Question: at which share of N replaced by P does the mean nearest-neighbour distance of AlGa5N6 (Cm) reach 1.94 Å, within 0.02 Å? Calculations with PBEsol in VASP 6.6.1 are used to answer it. The available settings are restricted to 0, 16.7, 50, 83.3 and 100 %.

The search starts at 16.7 %, which gives 1.97 Å. Too high. A second run at 50 % is needed to see which way the value moves. It gives 2.05 Å.

Fitting a straight line to the last two results puts the target near 4 %. The run is made at 0 %, the nearest available setting, and gives 1.93 Å. This is within the tolerance of the target, and the search stops after three runs.